**Finding the strain along [0001] under uniaxial stress that gives Li2MnF6 (P-31c) a target density**

We want the density of Li2MnF6 (P-31c) to come to 3.111 g/cm³, give or take 0.005 g/cm³, and we look for the strain along [0001] under uniaxial stress that does this. Each run is a PBE calculation in VASP 6.6.1. We can only run the calculation at the following settings: 0, +1.5, +3 and +4.5 %.

At +1.5 %, the starting point, the result is 3.080 g/cm³. The current value is too low, and since stretching a crystal usually lowers its density, we choose 0 % for the next run. It yields 3.111 g/cm³. This matches the target of 3.111 g/cm³ within the tolerance, so the search stops after two runs.